The biaxial strain in the (10-10) plane is adjusted until the band gap of Ga2AsP (P3m1) lies within 0.020 eV of 0.935 eV. Each run uses r2SCAN+D3(BJ) as implemented in VASP. Each calculation must use one of the settings -3, -2, -1 and 0 %. Settings outside this list are not available.

Starting at 0 %, the calculation returns 1.300 eV.

The first run was made at an extreme setting. Its result was too high. This left only the settings on one side as candidates. The next choice was -2 %, which gave 1.089 eV.

A linear estimate from the last two results points to about -3.5 %. The run at -3 %, the closest available setting, gives 0.943 eV.

This value is within the tolerance. The search ends after three runs.